For Ca2TiSnO6 (Pmm2), the pressure is varied until the lattice parameter b is within 0.0090 Å of 7.6839 Å. The runs use PET-OMAD-S in UPET. Only the following settings can be computed: 0, 4, 8 and 16 GPa.

Starting at 0 GPa, the result is 7.7791 Å.

So far the result is too high. It is known that pressure usually shortens the lattice parameters. This points to 8 GPa as the next setting, and it gives 7.6865 Å.

The value falls inside the tolerance, which ends the search.